# Tuning the band gap of ScInCu2O4 (C2/m) by biaxial strain in the (010) plane

This search varies the biaxial strain in the (010) plane for ScInCu2O4 (C2/m). The target is a band gap of 1.413 eV, give or take 0.010 eV. The calculations use r2SCAN in GPAW. Runs are possible only at 0, +1, +2 and +3 %.

The first run, at 0 %, gives 1.505 eV. The first run at an extreme setting gave a value that was too high. This leaves settings on one side only. We therefore try +2 %. The result is 1.312 eV.

A straight line through the last two runs reaches the target at about +1.0 %. The nearest available setting is +1 %. It gives 1.408 eV. This is within the tolerance of the target, 1.413 eV. The search ends here, after three runs.